Our aim was to identify, among 12 crystals of space group P-6m2, a crystal with a volume per atom of 22.80 Å³ to within 0.90 Å³. Each candidate's volume per atom was calculated in turn with PBE in VASP.

The table below gives the mean atomic mass of each candidate, which was known before the search began.

```
candidate  mean atomic mass (u)
CuMoH6                    20.69
SnPb2O3                   96.85
AlCN                      17.67
NaAl5O2                   23.74
LiSiP                     22.00
CdSnO2                    65.78
Zn2BeO3                   31.29
LaYO                      81.27
Zn2PtO3                   62.31
B3C                       11.11
AlIn2B2As                 58.86
AlGa2                     55.48
```

Earlier results for crystals of space group P-6m2 show that those with a higher mean atomic mass mostly also have a larger volume per atom, and this was used to guide the choice of candidates. The search opened with SnPb2O3, which gave 31.41 Å³. This is too high, so we turned next to a crystal with a lower mean atomic mass, namely CdSnO2, whose mean atomic mass is 65.78 u. It gave 17.04 Å³. From a linear estimate based on the last two results we expected the target near a mean atomic mass of 78.23 u, so we took LaYO, the closest remaining candidate at 81.27 u, and obtained 24.99 Å³. No crystal matching the target of 22.80 Å³ was found. According to the rule that steered the search and the values computed so far, the wanted crystal would have a mean atomic mass somewhere between 65.78 u and 81.27 u, and the untried candidates all lie outside this window. The result closest to it was LaYO's, at 24.99 Å³, after three runs in all.